This entry identifies which of 11 crystals that contain gallium has a formation energy of -1.9021 eV/atom, within 0.0700 eV/atom. It calculates the formation energy for one candidate at a time with r2SCAN+D4 in the unnamed plane-wave code.

Earlier calculations provide the volume per atom of every candidate. The table shows these values.

| candidate | structure | volume per atom (Å³) |
|---|---|---|
| GaIn2As3 | P3m1 | 26.290 |
| GaAlP2 | I-42d | 20.207 |
| Ga2Au2Se3S | P3m1 | 24.217 |
| AgGaS2 | I-42d | 21.226 |
| Ga2TeSe | P-6m2 | 27.655 |
| GaCdCuS3 | Cm | 20.425 |
| Ga3InSe4 | P2_1/m | 25.947 |
| GaIn3Sb4 | Pmm2 | 33.134 |
| Ga2O3 | Cmcm | 9.127 |
| Zn2GaAgS4 | I-42m | 20.255 |
| AlGa2InO6 | Cm | 10.945 |

In earlier results for crystals that contain gallium, the formation energy is mostly higher when the volume per atom is larger. The candidates are chosen with this in mind. GaIn3Sb4 comes first and gives -0.2060 eV/atom. That is too high, so the next candidate has a smaller volume per atom: GaAlP2, with a volume per atom of 20.207 Å³. It gives -0.6265 eV/atom. The result exceeds the target. The search moves to a smaller volume per atom and takes Ga2O3 (9.127 Å³), which gives -1.8706 eV/atom. The search ends here, after three runs, with this crystal as the answer.